### Picking a crystal by effective electron mass from among crystals of four elements

Among 11 crystals of four elements, we are looking for one with an effective electron mass of 1.0 mₑ, within 0.1 mₑ. We compute the effective electron mass for one crystal after another, using PBEsol in Quantum ESPRESSO. Earlier calculations give us the band gap of every candidate, as listed here:

```
candidate           band gap (eV)
Sr2ZrTiO6 (P4/mbm)            2.0
Ti4GeSnO12 (C222)             3.5
Al3In2As4P (Imm2)             1.0
ScIn3Cd2O8 (R-3m)             1.4
HfSi3PbO9 (P-6c2)             3.7
BeCdNCl (P3m1)                0.5
HfTi2Pb3O9 (Cmmm)             2.1
CsGeI2Br (Pmmm)               1.4
ZrHfPb2O6 (P4mm)              2.2
Al2InBN4 (P-42m)              2.0
BaZrGa2O6 (R32)               2.6
```

Among crystals of four elements, earlier results show that a larger band gap mostly comes with a larger effective electron mass. This guides which candidate we try next.

Our first choice is Al2InBN4, and we get 0.3 mₑ. This is below the target. The next crystal is Ti4GeSnO12, whose band gap of 3.5 eV is larger. It gives 2.5 mₑ. Linearly, the last two results point to a band gap near 2.5 eV. The closest candidate still open is BaZrGa2O6 at 2.6 eV, which gives 0.6 mₑ. Here is where the search stops. The rule that guided us, together with everything computed so far, puts the band gap we need somewhere between 2.6 eV and 3.5 eV, and none of the remaining candidates lies in that range. The nearest result came from BaZrGa2O6, with 0.6 mₑ, compared with the target of 1.0 mₑ.